# Adjusting biaxial strain in the (110) plane to reach a target phonon-limited hole mobility at 300 K in the strained plane for SrTe (rock salt)

PBEsol calculations in Quantum ESPRESSO are used to find the biaxial strain in the (110) plane at which SrTe (rock salt) has a phonon-limited hole mobility at 300 K in the strained plane of 46.8 cm²/(V s), to within 0.8 cm²/(V s). The mobility also draws on other calculations: HSE06 bands from VASP, and GGA electron–phonon couplings from Quantum ESPRESSO. Calculations can be done at -1.2, 0, +1.2 and +2.4 % only.

Starting at 0 %, the result is 52.6 cm²/(V s).

Too high. One run does not show which way to go, so a second run is made at +1.2 %: 47.0 cm²/(V s).

This meets the target within the tolerance, and no further runs are needed.